**Search over biaxial strain in the (0001) plane for a target minimum direct gap in HfS2 (CdI2 type)**

Calculations with LDA in Elk serve to locate the biaxial strain in the (0001) plane at which HfS2 (CdI2 type) reaches a minimum direct gap of 1.57 eV, within 0.01 eV. Before these calculations, all structures were relaxed with PBE+D3(BJ). The available settings were limited to -1.5, -1, -0.5 and 0 %.

At 0 %, the first run yields 1.62 eV. With the first setting already at the limit of the range and its result too high, every remaining candidate lies on one side. Next in line is -1 %, with a result of 1.57 eV. Here the target of 1.57 eV is met within the tolerance, after two runs in total.